# The change in volume per atom of point defects in crystals that contain zinc and the search for a target value

Among 11 point defects in crystals that contain zinc, a crystal with a change in volume per atom of 1.69 % is sought, with a tolerance of 0.20 %. Each candidate is calculated in turn, using PBE in GPAW.

Earlier calculations provide the distance to the site's neighbours of the candidates. The following table summarises them.

\begin{tabular}{lrrr}
\hline
candidate & crystal structure & defect & mean distance to neighbours (Å) \\
\hline
ZnCu5Te2S4 & P3m1 & Bi-doped, cell of 36 atoms & 2.72 \\
Zn5CdO6 & P3m1 & Fe-doped, cell of 36 atoms & 1.97 \\
ZnGa2Te4 & I-4 & Pb-doped, cell of 35 atoms & 3.00 \\
ZnCd3S4 & P-43m & Li-doped, cell of 32 atoms & 2.45 \\
ZnCuS2 & P3m1 & 25\% P, +2\% biaxial strain in the (0001) plane & 2.36 \\
Cu2ZnSnS4 & I-4 & Mg-doped, cell of 32 atoms & 2.46 \\
ZnGeSeC & R3m & Br-doped, cell of 28 atoms & 2.60 \\
ZnSe & wurtzite & 16.7\% Al, +2\% biaxial strain in the (0001) plane & 2.47 \\
Zn3Se2S & P6\_3mc & 25\% I & 2.91 \\
Zn4Te2SeS & Amm2 & 12.5\% Cu & 2.49 \\
ZnCdSeS & P3m1 & 12.5\% Br & 2.78 \\
\hline
\end{tabular}

Among point defects in crystals that contain zinc, a larger distance to the site's neighbours mostly goes with a larger change in volume per atom, as earlier results show. The search uses this to choose the next candidate. Beginning with Zn4Te2SeS with 12.5% Cu, the calculated change in volume per atom is −1.67 %. A result that is too low calls for a larger distance to the site's neighbours. The candidate Zn3Se2S with 25% I has 2.91 Å. It yields 7.78 %. Line through the last two results: distance to the site's neighbours ≈ 2.64 Å. Nearest candidate left is Br-doped ZnGeSeC at 2.60 Å. It gives 1.55 %. With this result, the target of 1.69 % is met within the tolerance. The crystal sought has thus been found.